The band gap of 10 crystals that contain zinc is calculated one by one with PBE in Quantum ESPRESSO until one comes to 2.923 eV within 0.100 eV.

Earlier calculations provide the formation energy for all candidates, as shown here.

\begin{tabular}{lr}
\hline
candidate & formation energy (eV/atom) \\
\hline
NaZnP2HO7 (P-1) & -1.96 \\
Zn4SiSnO8 (F-43m) & -1.61 \\
Ba2ZnBiAs (Ima2) & -0.85 \\
La2ZnSnO6 (R-3) & -2.46 \\
MnZn2Cu (P4/mmm) & -0.02 \\
ZnSn2O5 (Cmcm) & -1.50 \\
Mg4ZnO5 (C2/m) & -2.41 \\
ZnIr3N (Pm-3m) & 0.49 \\
Mg14ZnAl (Amm2) & 0.00 \\
ZnS (R3m) & -0.83 \\
\hline
\end{tabular}

Among crystals that contain zinc, a higher formation energy has mostly gone with a smaller band gap in earlier results. The choice of the next candidate relies on this, within crystals that contain zinc only.

ZnSn2O5 comes first and gives 0.864 eV.

Below target, so a lower formation energy is needed. La2ZnSnO6, at -2.46 eV/atom, gives 2.913 eV.

This crystal is the one that was looked for. No further candidates are checked.